# Screening crystals of space group P-4m2 that contain arsenic for one particular maximum zone-centre phonon frequency without LO shift

Which of 11 crystals of space group P-4m2 that contain arsenic has a maximum zone-centre phonon frequency without LO shift of 191.92 cm⁻¹, within 9.00 cm⁻¹? The maximum zone-centre phonon frequency without LO shift is calculated with PET-OMat-S in UPET, one candidate at a time. Previous work has computed the volume per atom for each candidate. The table collects these values.

\begin{tabular}{lr}
\hline
candidate & volume per atom (Å³) \\
\hline
Al2AsP & 22.15 \\
ZnSnAs2 & 26.30 \\
In2SbAs & 33.04 \\
In3AsP2 & 27.48 \\
Al3Sb2As & 27.88 \\
Al3CuAs2S2 & 21.01 \\
GaSbAs2 & 29.04 \\
Al2SbAs & 26.76 \\
Ga2SbAs & 26.87 \\
B2SbAs & 16.16 \\
Ni3Pt3As2 & 14.00 \\
\hline
\end{tabular}

In earlier results for crystals of space group P-4m2 that contain arsenic, those with a larger volume per atom mostly had a lower maximum zone-centre phonon frequency without LO shift. This rule shapes which candidate comes next.

We start with ZnSnAs2. The calculation gives 222.47 cm⁻¹. This is above the target. A candidate with a larger volume per atom should help, and In3AsP2 has one, at 27.48 Å³. Its result is 307.32 cm⁻¹. The result for In3AsP2 moved away from the target, against the rule of thumb. So the volume per atom is not all that counts. The search goes on. As the value is above the target, In2SbAs is chosen next for its larger volume per atom of 33.04 Å³, and it gives 185.41 cm⁻¹. This crystal is the one the search was looking for.